We have 9 crystals of space group P6/mmm that contain platinum. We look for one with a formation energy of −0.608 eV/atom, within 0.008 eV/atom. Each candidate is calculated separately with SevenNet-0, using SevenNet. Each candidate comes with a known mean atomic mass, shown in the table.

```
candidate	mean atomic mass (u)
NaPt3B	124
YbPt5	191
CaPt6B2	137
NaAlPt3	127
YPt6B2	142
CaPt5	169
YPt5	177
SrPt6B2	142
NaPt3C	124
```

Earlier results for crystals of space group P6/mmm that contain platinum show that those with a higher mean atomic mass mostly have a lower formation energy. We use this to choose the next candidate.

The first candidate is NaPt3C. Its formation energy comes out as 0.041 eV/atom. The value exceeds the target. Next is YbPt5, with a higher mean atomic mass, namely 191 u. The calculation gives −0.605 eV/atom. This crystal meets the target of −0.608 eV/atom. We stop after two runs.